Using AM05 in SIESTA, we went through 10 crystals that contain oxygen one candidate at a time, looking for one with a band gap of 3.5 eV, within 0.1 eV. Structural relaxation was carried out separately, with HSE06, ahead of these calculations. Below, the candidates are listed together with their known mean atomic mass.

```
candidate	mean atomic mass (u)
GeO2 (P3_121)	34.88
Au2MoO4 (spinel)	79.13
CuWO4 (P2/c)	51.90
ZrSnO4 (Pmm2)	45.66
ZrSnO4 (P-42_1m)	45.66
Na2CO3 (P6_3/mcm)	17.66
GaCuO2 (R-3m)	41.32
Ba2BiSbO6 (R-3)	70.14
LuVO4 (I4_1/a)	48.32
CuScO2 (R-3m)	35.12
```

Among crystals that contain oxygen, a higher mean atomic mass has mostly gone together with a smaller band gap in earlier results. This trend guides which candidate we try next.

First in line is LuVO4. Its band gap is 2.7 eV.

This is too low, so we turn to a crystal with a lower mean atomic mass: CuScO2, whose mean atomic mass is 35.12 u. It gives 2.3 eV.

The result for CuScO2 moved away from the target, against the rule of thumb, so the mean atomic mass is not all that matters here. We continue the search. To bring the result up, we pick a crystal with a lower mean atomic mass, namely Na2CO3 (17.66 u), and obtain 4.2 eV.

The value lies above the target, so we move to GeO2, whose higher mean atomic mass of 34.88 u should help. It gives 3.5 eV.

That result lies within the tolerance, which makes this crystal the one sought. The search took four runs in total.